Target: a shear modulus of 68.6 GPa, within 2.0 GPa. Candidates: 13 crystals of space group P4/mmm. Method: r2SCAN in VASP 6.6.1, one calculation per candidate.

Here is the formation energy for each candidate, taken from earlier calculations.

| candidate | formation energy (eV/atom) |
|---|---|
| CuGePF | -0.582 |
| NiAu2Sn | 0.061 |
| CuPbPF | -0.672 |
| MnGa2 | -0.162 |
| BaZr2PbO6 | -3.181 |
| Cd3BN3 | 0.045 |
| ZrTaSi2 | -0.377 |
| Sn2TeS | -0.236 |
| Al3Cu | -0.100 |
| NbRu | -0.238 |
| Cd2TeS | -0.454 |
| GaPd5P | -0.587 |
| SrCaO2 | -3.077 |

Previous results for crystals of space group P4/mmm point to a simple pattern. Where the formation energy is higher, the shear modulus is mostly lower, and the search follows that. We start with MnGa2. Its shear modulus comes out at 57.7 GPa. Below target. Next is GaPd5P, chosen for its lower formation energy (-0.587 eV/atom), and it gives 69.2 GPa. This crystal meets the target, so the search is done.